Among 11 crystals that contain niobium, we searched for one with a density of states near the Fermi level of 0.793 states/eV per atom, within 0.020 states/eV per atom, calculating one candidate at a time with the unnamed plane-wave code at the PBEsol level. Earlier calculations provide the volume per atom for every candidate, as summarized below.

| candidate | volume per atom (Å³) |
|---|---|
| NbW2CN2 (C2) | 10.313 |
| Ta2NbSiC4 (P3m1) | 12.958 |
| ZrNb3N4 (I4/mmm) | 10.806 |
| Ti2NbMoN4 (Cmmm) | 9.763 |
| TiNbAl2 (I-4m2) | 16.182 |
| NbWGe4 (P4/mmm) | 15.389 |
| NbNiGe (P6_3mc) | 14.143 |
| TaNb2CN2 (P-6m2) | 10.837 |
| Nb2Cr3Mo (R-3m) | 14.338 |
| Nb5W2 (I4/mmm) | 16.873 |
| NbAl2 (P6_222) | 16.596 |

Earlier results for crystals that contain niobium show that those with a larger volume per atom mostly have a higher density of states near the Fermi level. This guides the choice among the candidates. Calculated first, Nb5W2 has a density of states near the Fermi level of 0.917 states/eV per atom. As the result is too high, NbWGe4 was taken next because of its smaller volume per atom, 15.389 Å³, and it gives 0.305 states/eV per atom. On a linear estimate, the target should be met at a volume per atom near 16.572 Å³. NbAl2, with a volume per atom of 16.596 Å³, is the nearest of the remaining crystals and gives 0.800 states/eV per atom. As this value agrees with 0.793 states/eV per atom within the tolerance, this is the crystal sought, and the search ends here.